Pressure needed for a target band gap in ZnSnO2 (Imma)

Task: find the pressure at which the band gap of ZnSnO2 (Imma) reaches 1.57 eV, within 0.02 eV. Calculations with r2SCAN in VASP 6.6.1. Runs are available only at 0, 2, 4 and 6 GPa.

First run at 0 GPa gives 1.73 eV. Result of the first run is above the target. That run already sat at the limit of the range, so the search can only move one way. 4 GPa gives 1.44 eV. A line through the last two results gives about 2.2 GPa. Nearest setting is 2 GPa, result 1.57 eV. The result is close enough to 1.57 eV. Search ends.